The task: among 9 crystals that contain chlorine, find one with a band gap of 5.7 eV, within 0.2 eV. Each candidate takes an LAK calculation in VASP 6.6.1, run one after another. Before these calculations, the structures had been relaxed with a different method, r2SCAN+rVV10.

The mean atomic mass of every candidate is already known:

```
candidate,structure,mean atomic mass (u)
HCCl2,P2_1/c,21.0
SnICl,Pnma,93.7
SnHCl2,P2_1/c,47.7
VMoP2Cl2,P-6m2,46.6
PbHCl2,P2_1/c,69.8
SnCl2,CdI2 type,63.2
SiHCl2,P2_1/c,25.0
SnCl2,fluorite,63.2
SnCl2,Pnma,63.2
```

We can use a trend from earlier results: in crystals that contain chlorine, a higher mean atomic mass usually comes with a smaller band gap.

The first candidate is SnCl2 (Pnma), with a band gap of 3.6 eV.

Since the value is too low, the next candidate has a lower mean atomic mass: SnHCl2 with 47.7 u, giving 3.9 eV.

The result is below the target, so we move to a lower mean atomic mass. The crystal HCCl2, at 21.0 u, gives 5.7 eV.

This crystal meets the target within the tolerance, and the search ends after three runs.